Which of 10 crystals of two elements comes to a transverse speed of sound of 4.64 km/s, within 0.09 km/s? Calculations with r2SCAN in the unnamed plane-wave code, made one candidate at a time, answer this. Earlier calculations provide the following values of the mean nearest-neighbour distance for the candidates.

| candidate | structure | mean nearest-neighbour distance (Å) |
|---|---|---|
| ScS | NiAs type | 2.625 |
| MoO3 | ReO3 type | 1.895 |
| SnP | rock salt | 2.776 |
| CdS | rock salt | 2.727 |
| Y2O3 | Pnma | 2.265 |
| NbO | Pm-3m | 2.109 |
| Y2Se3 | Immm | 2.850 |
| HgTe | P3_221 | 2.709 |
| Ti3Zn | Cu3Au type | 2.829 |
| Ta2Co | I4/mcm | 2.558 |

Earlier results show a tendency among crystals of two elements: a larger mean nearest-neighbour distance mostly goes with a lower transverse speed of sound. This served as a guide for the choice.

A first calculation for Y2Se3 gave 2.37 km/s.

With the result too low, a smaller mean nearest-neighbour distance was called for, and Y2O3 (2.265 Å) came next, giving 3.57 km/s.

This is too low, so I turned to a crystal with a smaller mean nearest-neighbour distance: MoO3, whose mean nearest-neighbour distance is 1.895 Å. It gave 5.30 km/s.

From the last two results, a linear estimate pointed to a mean nearest-neighbour distance of about 2.036 Å. Among the remaining candidates, NbO was closest, with 2.109 Å, and its result was 4.69 km/s.

With this result inside the tolerance, this crystal is the one sought, found after four runs.